### Which share of As replaced by P gives TaAs (I4_1md) the wanted Debye temperature

Using PET-OMat-S in UPET 0.3.1, I searched for the share of As replaced by P at which TaAs (I4_1md) has a Debye temperature of 397.68 K, to within 3.00 K. The available runs cover 0, 25, 50, 75 and 100 % and nothing in between.

At 50 % the result is 390.34 K. That is too low, and one run does not tell me which way to go, so I try 100 % next. It gives 427.63 K. The target lies between the results at 50 % and 100 %, so I run 75 %, between them. It gives 406.49 K. I found no setting that works. 50 % and 75 % are neighbouring settings, and the target of 397.68 K lies between their results, but neither result is within the tolerance. The closer one is 50 %, at 390.34 K. A straight line between the two results reaches the target at about 61 %.